Locating the biaxial strain in the (001) plane at which W5Se4S6 (Cm) attains a given mean nearest-neighbour distance

The aim was to find the biaxial strain in the (001) plane for which W5Se4S6 (Cm) has a mean nearest-neighbour distance of 2.4343 Å, to a tolerance of 0.0004 Å. Calculations were carried out with PBE+D3(BJ) in VASP 6.6.1. Runs are available at -2.4, -1.6, -0.8 and 0 % and at no other settings.

The first run was performed at 0 % and gave 2.4383 Å. The next setting, −0.8 %, was selected on physical grounds: the value so far was too high, and stretching a crystal usually moves its atoms apart. This run gave 2.4373 Å.

The value moved towards the target without reaching it. A further calculation at −1.6 % returned 2.4344 Å. The result is within the tolerance, and no further runs were needed. In total the search took three runs.